The aim is to find the biaxial strain in the (110) plane at which CrAl2Fe (P4/mmm) has a density of 5.550 g/cm³, to within 0.010 g/cm³. Calculations use LDA in VASP. The choice of setting is limited to 0, +1, +2 and +3 %.

The first run, at +3 %, gives 5.315 g/cm³.

So far the value is too low. We know that stretching a crystal usually lowers its density. The search therefore moves to +1 % and obtains 5.472 g/cm³.

From a straight line through the last two points, the target lies at about 0.0 %. The run at 0 % gives 5.553 g/cm³.

This value is within the tolerance of the target. The search took three runs in total.

Table of all runs, in the order carried out:

```
strain (%)  density (g/cm³)
3                     5.315
1                     5.472
0                     5.553
```